The pressure at which Zr (bcc) attains a prescribed lattice parameter a

The aim is to find the pressure at which the lattice parameter a of Zr (bcc) reaches 3.550 Å within 0.001 Å. Each run uses PET-OMat-S in UPET 0.3.1. Only the settings 0, 0.5, 1 and 1.5 GPa are available for calculation.

Run 1 is at 0 GPa and gives 3.572 Å. The last result was too high. The relevant physical fact is that pressure usually shortens the lattice parameters. Accordingly, 1 GPa was chosen next. This run gave 3.557 Å. A straight line through the last two runs reaches the target at about 1.47 GPa. The nearest available setting is 1.5 GPa, which gives 3.549 Å. The target is met within the tolerance. The search ends with this run.

The table below lists all runs described above in the order in which they were made.

```
pressure (GPa)  a (Å)
0               3.572
1               3.557
1.5             3.549
```